Question for this entry: at which biaxial strain in the (0001) plane does the volume per atom of Si4SnC5 (R3m) come to 11.77 Å³ (within 0.02 Å³)? I answer it with GFN1-xTB runs in tblite. The settings open to me are -1, -0.5, 0, +0.5 and +1 %, and nothing else.

At 0 % the result is 11.66 Å³. Result is too low. From physics, stretching a crystal usually gives it more volume. Next I ran +0.5 %, and it gave 11.76 Å³. Good enough: the result is within tolerance, and I made two runs in total.